The question was which of 11 crystals that contain strontium had a transverse speed of sound of 2.3 km/s, within 0.1 km/s. We calculated the transverse speed of sound one candidate at a time, with PBEsol in VASP.

Each candidate had a mean nearest-neighbour distance from previous calculations. These values are listed below.

| candidate | structure | mean nearest-neighbour distance (Å) |
|---|---|---|
| Sr2ZrHfO6 | P4/m | 2.1763 |
| SrSb2O6 | P-31m | 2.0659 |
| Sr2InSbO6 | P4/mmm | 2.1497 |
| Sr2ZrHfO6 | P4/mmm | 2.2221 |
| BaSr2Hg3 | P-3m1 | 3.4011 |
| Sr2PBr | R-3m | 3.0592 |
| Sr3SbN | Pm-3m | 2.7843 |
| SrMg2InGe | I4mm | 2.8693 |
| SrO | NiAs type | 2.5561 |
| Sr2NCl | R-3m | 2.7214 |
| Sr3CaS4 | Pm-3m | 2.9513 |

Among crystals that contain strontium, a larger mean nearest-neighbour distance had mostly gone with a lower transverse speed of sound in earlier results. We used this to choose.

A first calculation on SrO gave a transverse speed of sound of 3.1 km/s.

The result was above the target. We chose Sr2PBr, whose mean nearest-neighbour distance was larger at 3.0592 Å. It gave 2.3 km/s.

This crystal met the target of 2.3 km/s. The search ended.